# Adjusting the biaxial strain in the (100) plane to set the band gap of SrCaGa2H2F8 (I4/mmm)

The target is a band gap of 4.60 eV for SrCaGa2H2F8 (I4/mmm), with a tolerance of 0.02 eV. We vary the biaxial strain in the (100) plane and calculate each setting with PBEsol in VASP 6.6.1. For this question the available settings are -2, -1, 0, +1 and +2 %. Intermediate values cannot be run.

The first run, at 0 %, gives 4.53 eV.

Since the result is too low and the direction is not yet known, a second run follows at +2 %, giving 4.36 eV.

From the last two runs, a linear estimate gives about -0.8 %. At -1 %, the nearest available setting, the result is 4.60 eV.

Since this is within the tolerance, we stop here.